## Crystals of space group I4/mmm screened for a wanted mean nearest-neighbour distance

We searched 13 crystals of space group I4/mmm for one with a mean nearest-neighbour distance of 2.564 Å, within 0.050 Å. Each candidate was calculated in turn with PBE+D3(BJ) in VASP.

For each candidate, the table gives the known mean atomic mass.

| candidate | mean atomic mass (u) |
|---|---|
| WN | 99 |
| Rb2CdI2Cl2 | 87 |
| PtSb2 | 146 |
| In2Cu | 98 |
| Zn4AsI5 | 97 |
| Mg3Ga2Cl2O5 | 30 |
| In | 115 |
| SnF4 | 39 |
| Ca4PI5 | 83 |
| CaGe2 | 62 |
| Hf2CO2 | 80 |
| Pt3Te2 | 168 |
| BiI2 | 154 |

We guided the choice by a trend seen in earlier results for crystals of space group I4/mmm. Those with a higher mean atomic mass mostly show a larger mean nearest-neighbour distance.

For Mg3Ga2Cl2O5, the first candidate, the mean nearest-neighbour distance is 2.140 Å. The value is too low. The next candidate, CaGe2, has a higher mean atomic mass of 62 u and gives 2.560 Å. This is the crystal that was sought.